Which of 12 crystals of space group P-4m2 that contain arsenic has a mean nearest-neighbour distance of 2.5120 Å, within 0.0200 Å? The mean nearest-neighbour distance is calculated for one candidate at a time with MACE-MPA-0+D3(BJ) in MACE 0.3.16.

The table below gives the known mean atomic mass for every candidate.

\begin{tabular}{lr}
\hline
candidate & mean atomic mass (u) \\
\hline
GaIn3As2P2 & 78.25 \\
GaIn3Sb2As2 & 100.94 \\
AlGa2As3 & 65.20 \\
GaIn3Bi2As2 & 122.75 \\
Ga4Sb2AsP & 78.54 \\
B2SbAs & 54.58 \\
Al2AsP & 39.96 \\
AlGaAsP & 50.65 \\
In2AsP & 83.88 \\
GaAlAs2 & 61.64 \\
B2AsN & 27.64 \\
Ti2Co2SbAs & 68.38 \\
\hline
\end{tabular}

The selection is guided by a trend seen in earlier results for crystals of space group P-4m2 that contain arsenic: those with a higher mean atomic mass tend to have a larger mean nearest-neighbour distance.

The first candidate is In2AsP, with a mean nearest-neighbour distance of 2.5890 Å. Being too high, the last result points to a lower mean atomic mass. GaIn3As2P2, with 78.25 u, is calculated next and gives 2.5345 Å. The last value being too high, Ti2Co2SbAs follows, with a lower mean atomic mass of 68.38 u. It returns 2.4629 Å. The search ends without a match. Based on the results so far and the rule guiding the search, the wanted crystal should have a mean atomic mass between 68.38 u and 78.25 u, yet none of the untried candidates falls in that range. The closest result was that of GaIn3As2P2, at 2.5345 Å.